The question addressed here is the strain along [001] under uniaxial stress needed for the mean nearest-neighbour distance of Na2Se (antifluorite) to reach 2.9543 Å within 0.0009 Å. It is answered by MACE-MPA-0 calculations run in MACE. Calculations are available only at -2, -1, 0, +1 and +2 %.

The initial run is made at 0 % and gives 2.9633 Å.

It is known that stretching a crystal usually moves its atoms apart. Given a result that is too high, the search continued with -2 %, which gave 2.9548 Å. The value falls within the tolerance, which ends the search after two runs.